This workflow searches 10 crystals of space group P2_1/c for one whose minimum direct gap equals 6.07 eV to within 0.20 eV, calculating candidates one after another with PBEsol in VASP. As a starting point, the workflow draws on earlier calculations of the mean nearest-neighbour distance, listed here for every candidate.

<table>
<tr><th>candidate</th><th>mean nearest-neighbour distance (Å)</th></tr>
<tr><td>RbInBr4</td><td>2.755</td></tr>
<tr><td>SiPb2Se4</td><td>2.469</td></tr>
<tr><td>TiSiO4</td><td>1.802</td></tr>
<tr><td>CaLa2TiO6</td><td>2.079</td></tr>
<tr><td>ZrSiO4</td><td>1.825</td></tr>
<tr><td>CO2</td><td>1.371</td></tr>
<tr><td>ZrSe2</td><td>2.651</td></tr>
<tr><td>HfSiO4</td><td>1.826</td></tr>
<tr><td>CsSb</td><td>3.314</td></tr>
<tr><td>MgSc2GeO6</td><td>1.940</td></tr>
</table>

In earlier results for crystals of space group P2_1/c, crystals whose mean nearest-neighbour distance is larger mostly have a minimum direct gap that is smaller, which serves as a guide for the selection. The first candidate is CaLa2TiO6, whose minimum direct gap comes out as 3.32 eV. Since the result lies below the target, a crystal with a smaller mean nearest-neighbour distance is taken next: CO2, at 1.371 Å, which gives 6.21 eV. This crystal satisfies the target within the tolerance, which ends the search after two runs.